**Elastic constant C13 across crystals of space group R3m that contain carbon**

There are 10 crystals of space group R3m that contain carbon to choose from. We want one whose elastic constant C13 is 130.62 GPa, to within 4.00 GPa. The elastic constant C13 is calculated for each candidate in turn, with Quantum ESPRESSO at the PBEsol level. Earlier calculations give the mean nearest-neighbour distance of each candidate. The table below lists them.

| candidate | mean nearest-neighbour distance (Å) |
|---|---|
| NbRuCN | 2.0612 |
| ZrVC2 | 1.9739 |
| TiSiC2 | 1.9272 |
| TiNbC | 2.1185 |
| NaCNO | 1.5108 |
| ZrGeC2 | 2.0428 |
| BaCO3 | 1.5763 |
| AgCNO | 1.4830 |
| HfNbC | 2.1954 |
| Al2TeC | 2.1420 |

For crystals of space group R3m that contain carbon, earlier results link mean nearest-neighbour distance and elastic constant C13. A larger mean nearest-neighbour distance usually means a higher elastic constant C13. The choice follows that link.

For BaCO3, the first candidate, we get 35.55 GPa. Too low. We move to a larger mean nearest-neighbour distance and try NbRuCN (2.0612 Å). The result is 166.88 GPa. From a linear estimate, the target sits at a mean nearest-neighbour distance of about 1.9273 Å. TiSiC2 (1.9272 Å) is the closest candidate left. We get 102.04 GPa. A straight line through the last two results puts the target at a mean nearest-neighbour distance of about 1.9863 Å. Of the remaining candidates, ZrVC2 comes nearest (1.9739 Å). It gives 130.39 GPa. This crystal matches the target within the tolerance. The search is done.